At which biaxial strain in the (0001) plane does the density of CdHg4S5 (R3m) reach 7.325 g/cm³, within 0.010 g/cm³? This is answered by calculations with Stillinger-Weber in LAMMPS. The admissible settings are -2.4, -1.6, -0.8 and 0 %, and no values between them are computed.

A first calculation at 0 % gives 7.120 g/cm³. The value so far is too low. Since stretching a crystal usually lowers its density, the next setting is -0.8 %, which gives 7.189 g/cm³. A straight line through the last two points puts the target near -2.38 %. We run at -2.4 %, the nearest available setting, and obtain 7.330 g/cm³. This is within the tolerance, so the search ends.